Tuning the surface energy of GaAlN2 (Pca2_1) by thickness of a film with (100) faces

To find the thickness of a film with (100) faces giving GaAlN2 (Pca2_1) a surface energy of 1.990 J/m² (tolerance 0.008 J/m²), a series of r2SCAN calculations was run in VASP 6.6.1. Permitted settings for the runs: 5.4, 8.2, 10.9 and 13.6 Å.

At 8.2 Å, the calculated value is 2.129 J/m². The value is too high, and the direction of change is not yet known, so a second run is made at 5.4 Å, giving 1.988 J/m². This meets the target: at 5.4 Å the value is 1.988 J/m², after two runs in total.